The pressure is sought at which YbGdAl2O6 (P-3m1) has a volume per atom of 11.633 Å³ (tolerance 0.030 Å³). Runs are done with PBEsol in VASP. Only 0, 2.5, 5 and 10 GPa are available as settings for the runs.

The first run, at 2.5 GPa, gives 11.481 Å³.
The result so far is too low, and pressure lowers the volume per atom. On that basis the search continues with 0 GPa, which returns 11.631 Å³.
That meets the target of 11.633 Å³ within the set tolerance, so no further runs are needed.